We used VASP 6.6.1 with PBEsol to work out which share of Se replaced by S gave CdSe (wurtzite) a mean nearest-neighbour distance of 2.6047 Å, allowing 0.0100 Å either way. Only the settings 0, 25, 50, 75 and 100 % are admissible for the calculations.

We started at 100 % and got 2.5248 Å. That first run, at the outermost setting, gave a value that was too low. Nothing lay past it, so we went the other way to 75 %, and the result was 2.5396 Å. Since the last step had not gone far enough, we went on past it to 25 %. That gave 2.5840 Å. The linear estimate from the last two runs put the target at about 2 %, so we went to 0 %, the nearest available setting. That gave 2.6362 Å. We had bracketed 2.6047 Å between the neighbouring settings 0 % and 25 %, but both results missed it by more than the tolerance. 25 % was the closer, with 2.5840 Å. If we drew a straight line between the two, it met the target at around 15 %.